Using SevenNet with SevenNet-0, we search for the biaxial strain in its plane that gives MoTeSe (single layer) a mean nearest-neighbour distance of 2.641 Å, accepting any result within 0.001 Å of this value. Within the present set of calculations, the setting can take only the values 0, +1, +2 and +3 %, and values in between are not accessible.

We begin at +1 %, where the calculation yields 2.626 Å. As the current result is too low and stretching a crystal usually moves its atoms apart, the search continues on the side this indicates, with +2 %. That run gives 2.634 Å. Drawing a straight line through the two most recent results, we estimate that the target is reached near +2.9 %. We therefore run at +3 %, the closest available setting, and obtain 2.641 Å. This lies within the tolerance around the target of 2.641 Å, so the search ends here after three runs.

The runs described above are listed in the table below in the order in which they were carried out.

```
strain (%)  mean nearest-neighbour distance (Å)
1                                         2.626
2                                         2.634
3                                         2.641
```